### Finding the biaxial strain in the (001) plane that gives La2Co3 (Cmce) its desired maximum atomic spin moment

At which biaxial strain in the (001) plane does the maximum atomic spin moment of La2Co3 (Cmce) reach 0.855 μB, within 0.007 μB? Calculations with PBEsol in Quantum ESPRESSO 7.5 are used to answer this question. Calculations are available only at the following settings: -2, -1, 0, +1 and +2 %.

A first calculation at 0 % yields 0.907 μB. The result is too high. To learn which way the value moves, a second calculation is made at -1 %, which returns 0.935 μB. A straight line through the last two runs reaches the target at about +1.9 %. The nearest available setting is +2 %, which gives 0.810 μB. On a linear estimate from the last two runs, the target lies near +0.9 %. The nearest setting on offer is +1 %, with a result of 0.857 μB. The value is acceptably close to 0.855 μB, and no further runs are required.